The question is which of 9 crystals of space group Cmmm has a density of 7.29 g/cm³, within 0.30 g/cm³. The density is calculated with PBEsol+D3(BJ)+ATM in GPAW 26.7.0, one candidate at a time. For each candidate, the mean atomic mass is already known. It is given below.

| candidate | mean atomic mass (u) |
|---|---|
| NbRu | 97.0 |
| Ge | 72.6 |
| WMo | 139.9 |
| TiW | 115.9 |
| TaW | 182.4 |
| TiSi | 38.0 |
| NbW | 138.4 |
| CuPd | 85.0 |
| TiNb | 70.4 |

For crystals of space group Cmmm, earlier results link the mean atomic mass to the density. A higher mean atomic mass mostly means a higher density. Candidates are chosen accordingly. Run 1: NbRu. Result: 10.76 g/cm³. Too high. The next pick is TiNb, whose mean atomic mass is lower, at 70.4 u. It gives 7.17 g/cm³. This crystal is the one sought. The search ends after two runs.